We had 17 crystals that contain arsenic and wanted one with a minimum direct gap of 2.10 eV, give or take 0.09 eV. Each candidate took its own G0W0@PBE calculation in VASP 6.6.1, one after the other. All the crystal structures had been relaxed beforehand with PBEsol, and those were the structures the calculations used.

For every candidate the mean atomic mass was on hand from the start, listed in the table below.

| candidate | mean atomic mass (u) |
|---|---|
| Ga2InAsP2 (Imm2) | 65.19 |
| B3BiAs2 (P3m1) | 65.21 |
| AlGaBAs3 (P3m1) | 55.38 |
| InAsO4 (I4_1/a) | 42.29 |
| Al4SbAs2P (P-42m) | 51.31 |
| FeAsCl (Pmn2_1) | 55.41 |
| Al3As2P (P3m1) | 43.63 |
| AlAsO4 (I-4) | 27.65 |
| Al2GaAs2P (P3m1) | 50.75 |
| NaZnAs (P4/nmm) | 54.43 |
| Mg4As2Te (P-6m2) | 53.52 |
| AlGa3As2P2 (Cm) | 55.99 |
| Al4SbAsP2 (Cm) | 45.82 |
| AlAs (wurtzite) | 50.95 |
| KSnAs (P6_3mc) | 77.58 |
| Mg3AsP (Cmme) | 35.76 |
| Mg2AsI (R3m) | 62.61 |

Earlier work on crystals that contain arsenic had shown that a higher mean atomic mass mostly meant a smaller minimum direct gap, so we chose accordingly.

We picked B3BiAs2 to start with, and it came out at 1.36 eV.

With the result below the target, we chose Mg2AsI, which had a lower mean atomic mass at 62.61 u, and got 1.68 eV.

It was too low, so we went for a crystal with a lower mean atomic mass. That was AlGa3As2P2, at 55.99 u, and it came out at 2.13 eV.

That result met the target, and we were done after three runs.